At which biaxial strain in the (010) plane does TiWAs2 (Imm2) reach a density of 9.75 g/cm³, within 0.01 g/cm³? We determine this by PBEsol calculations with VASP. The runs can only be carried out at the following settings: -1, -0.5, 0, +0.5 and +1 %.

The first run, at 0 %, gives 9.85 g/cm³. Known from physics: stretching a crystal usually lowers its density. With the current value too high, the search moves to +1 % and obtains 9.75 g/cm³. With this, the target of 9.75 g/cm³ is met within the tolerance, and the search stops.